**Finding a target effective electron mass among crystals that contain tin**

I looked for a crystal with an effective electron mass of 0.428 mₑ, within 0.006 mₑ, among 8 crystals that contain tin, working through them one at a time with LDA in VASP 6.6.1. Before these calculations, the structures were relaxed with rVV10. The table below lists the minimum direct gap of each candidate, taken from earlier calculations.

| candidate | structure | minimum direct gap (eV) |
|---|---|---|
| SrSnO2 | Cmc2_1 | 0.892 |
| SnPbO2 | Cmc2_1 | 1.580 |
| HfGe3Sn2O9 | P4mm | 2.132 |
| Sn3Se2S4 | P-3m1 | 0.775 |
| Ge4SnTe4S | R3m | 0.691 |
| MgGeSn2O4 | Pm | 1.963 |
| GeSnO2 | Cmc2_1 | 2.048 |
| Sn4TeSeS2 | Pm | 0.752 |

For crystals that contain tin, earlier results show the minimum direct gap and effective electron mass mostly rise together: where the minimum direct gap is larger, the effective electron mass is mostly larger as well. That guided the choice.

The search began with Ge4SnTe4S, at 0.263 mₑ. Being too low, the result pointed to a crystal with a larger minimum direct gap. That was MgGeSn2O4, at 1.963 eV, with a result of 0.420 mₑ. A linear estimate from the last two results gives a minimum direct gap of roughly 2.028 eV, so I took GeSnO2, the nearest of those left at 2.048 eV, and got 0.425 mₑ. This time the result was 0.425 mₑ for GeSnO2, close enough to 0.428 mₑ, and three runs had been enough.